This section asks one question. What share of Mg replaced by Zn gives Mg2SiGeN4 (Pc) a band gap of 3.9 eV, within 0.1 eV? Runs with GLLB-SC in GPAW 26.7.0 settle it. A separate relaxation with PBE gave the crystal structures used here. The available settings are 0, 25, 50, 75 and 100 %. No others can be used.

A first run at 50 % gives 4.5 eV. This lies above the target. To learn which way to go, a second run follows at 100 %. It yields 3.9 eV. The value falls within the tolerance. The search took two runs in all.